To find a crystal among 12 crystals that contain indium whose maximum zone-centre phonon frequency without LO shift is 275 cm⁻¹, within 20 cm⁻¹, we run PET-MAD-S 1.6+D3(BJ) calculations in UPET 0.3.1 for one candidate at a time. We begin from the bulk modulus of each candidate, known from earlier calculations and shown in the table below.

| candidate | bulk modulus (GPa) |
|---|---|
| InTe (P-6m2) | 25.57 |
| In4Se3S (P3m1) | 30.43 |
| In3AsP2 (Imm2) | 63.66 |
| GaInSeS (P-6m2) | 32.47 |
| Y3In5N8 (Cmm2) | 168.95 |
| YAlInN3 (P3m1) | 201.02 |
| Ga3In3Sb2As4 (Cm) | 56.05 |
| InB7N8 (Cm) | 73.05 |
| InSbSe3 (R3m) | 39.45 |
| Al3GaIn2N6 (Cm) | 185.88 |
| In7Sb4P3 (R3m) | 51.69 |
| Al2Ga2InSb5 (Cm) | 49.76 |

In earlier results for crystals that contain indium, the bulk modulus and the maximum zone-centre phonon frequency without LO shift mostly rise together, those with a higher bulk modulus having a higher maximum zone-centre phonon frequency without LO shift. We follow this trend in choosing. The first candidate is InB7N8, and its maximum zone-centre phonon frequency without LO shift comes out as 1453 cm⁻¹. This is too high, so we turn to a crystal with a lower bulk modulus: InTe, with 25.57 GPa. It gives 208 cm⁻¹. The last two results, taken along a straight line, point to a bulk modulus of about 28.13 GPa. Among those left, In4Se3S with 30.43 GPa is nearest, and it gives 273 cm⁻¹. That settles the search: this crystal is the one that was looked for.